Search among 16 crystals of space group P31m for a shear modulus of 59.1 GPa, within 3.0 GPa. Method: MACE-MPA-0 in MACE, one candidate per run. For each candidate, the mean nearest-neighbour distance is already available from earlier calculations. Values are listed below.

```
candidate      mean nearest-neighbour distance (Å)
Zr5Mn5Si6                                   2.5318
TaNbN                                       2.1623
HfAlN                                       2.1056
Sc2AlGa3P6                                  2.4112
Eu3Zn6As5P                                  2.6249
Al3Ga2InN6                                  1.9353
Ta5SiC6                                     2.0326
Li3AlGa2O6                                  1.8138
Si5SnC6                                     1.9206
Zr2HfSi3C6                                  1.9640
Mg3Zn2CdSe6                                 2.5484
In6As3P2N                                   2.4473
Mg6TeSe5                                    2.6150
SiGe8Sn3                                    2.5208
Ti5SiC6                                     1.9974
Sc3Al3Ga5BN12                               1.8838
```

The choice relies on earlier results for crystals of space group P31m: where the mean nearest-neighbour distance is larger, the shear modulus is mostly lower. Starting with Ta5SiC6, the calculation gives 63.1 GPa. Too high. Next is HfAlN, with the larger mean nearest-neighbour distance of 2.1056 Å, giving 57.9 GPa. This is the crystal that was sought. The search ends.